Runs with PBE in SIESTA 5.4.2 are used to locate the biaxial strain in the (010) plane at which the band gap of ScInO3 (C2/m) equals 2.48 eV, within 0.02 eV. Only the following settings are open for runs: 0, +1, +2 and +3 %.

First run at 0 %: 2.68 eV.

The starting setting was the end of the available range, and its value was too high. The search can move in one direction only. Next: +1 %, giving 2.58 eV.

Straight-line estimate: +2.0 %. Next run at the nearest available setting, +2 %. Result 2.48 eV.

The target was 2.48 eV, and this result is within tolerance. Done.